**Control of lattice parameter c in Al5CoRh4 (P4/m) by pressure**

The objective is a lattice parameter c of 2.91 Å for Al5CoRh4 (P4/m), to within 0.01 Å, by adjusting the pressure. Each run is a PBEsol calculation in Quantum ESPRESSO. Only the following settings can be evaluated: 0, 5, 10 and 20 GPa.

The starting point is 0 GPa. The result there is 2.95 Å.
The value so far is too high. Since pressure usually shortens the lattice parameters, the next run uses 5 GPa, which gives 2.93 Å.
A straight line through the last two runs reaches the target at about 10.0 GPa. The nearest available setting is 10 GPa, which gives 2.91 Å.
The search ends at 10 GPa, where the value is 2.91 Å, within the tolerance of the target.